Problem: at which shear strain between [110] and [001] does the mean nearest-neighbour distance of Al2CoRu (P4/mmm) reach 2.4815 Å, within 0.0040 Å? We answer this with r2SCAN calculations in VASP. Calculations are available only at the following settings: 0, +2.25, +4.5 and +6.75 %.

The first run, at +6.75 %, gives 2.4238 Å. Since the opening run sat at an end of the available settings and fell short of the target, the search can move in one direction only. The next candidate is +4.5 %, which yields 2.4522 Å.

Next, a straight line through the two latest points suggests about +2.2 %. The nearest available choice, +2.25 %, yields 2.4806 Å. We have reached the target of 2.4815 Å within the tolerance, so we stop.

The table below lists every run described above, in the order in which it was made.

```
strain (%)  mean nearest-neighbour distance (Å)
6.75                                     2.4238
4.5                                      2.4522
2.25                                     2.4806
```